Ionisation energy across films that contain indium: searching for a target value

We have 14 films that contain indium and want the one whose ionisation energy is 4.760 eV, give or take 0.040 eV. Each candidate is calculated separately with PBE+D3(BJ) in SIESTA. Before these calculations, the structures had been relaxed with a different method, PBE. The band gap of every candidate is available from previous calculations, listed below.

| candidate | crystal structure | film | band gap (eV) |
|---|---|---|---|
| InCuSe2(110) | I-42d | 8.3 Å | 0.729 |
| MgAlInO4(11-20) | R3m | 5.0 Å | 1.607 |
| Ga2In3As3P2(11-20) | R3m | 8.4 Å | 1.218 |
| In5As2P3(010) | Cm | 8.6 Å | 1.179 |
| InAlN2(100) | Pna2_1 | 11.5 Å | 0.964 |
| In5As3P2(11-20) | R3m | 6.5 Å | 0.656 |
| Ga4InSb5(11-20) | R3m | 8.9 Å | 0.653 |
| Ga2InN3(010) | Cm | 15.0 Å | 0.774 |
| InAs(110) | zinc blende | 17.5 Å | 0.415 |
| GaInS3(010) | Cm | 3.8 Å | 2.365 |
| LiInTe2(11-20) | P3m1 | 6.9 Å | 1.185 |
| GaIn2As2N(100) | I-4m2 | 4.0 Å | 0.287 |
| GaIn2Sb2As(010) | Cm | 9.0 Å | 0.893 |
| GaInAs2(11-20) | R3m | 10.6 Å | 0.819 |

What helps in picking candidates is that, for films that contain indium, earlier results mostly pair a larger band gap with a higher ionisation energy.

First up is InCuSe2(110), with an ionisation energy of 4.945 eV. To bring the value down, the next candidate needs a smaller band gap. That is InAs(110), with 0.415 eV, which gives 4.771 eV. So this crystal is the one, found after two runs.